The biaxial strain in the (001) plane is varied until the in-plane stress of Ta3Nb3Si4 (Amm2) equals 4.07 GPa to within 0.50 GPa. Each run is a calculation with PBE in VASP 6.6.1. Calculations are available only at the following settings: -1.6, -0.8, +0.8 and +1.6 %.

Starting at -1.6 %, the value obtained is -6.24 GPa. With the value too low, the relation that more stretching needs more tensile stress determines the side on which to continue. The run at -0.8 % returns -3.02 GPa. A straight line through the last two runs reaches the target at about +0.96 %. The nearest available setting is +0.8 %, which gives 2.85 GPa. The change was in the correct direction but insufficient. Continuing to +1.6 % gives 5.52 GPa. The target of 4.07 GPa lies between the results for +0.8 % and +1.6 %, which are neighbouring settings, but neither result is within the tolerance. The closer of the two is +0.8 %, with 2.85 GPa. Linear interpolation between the two results places the target at about +1.17 %.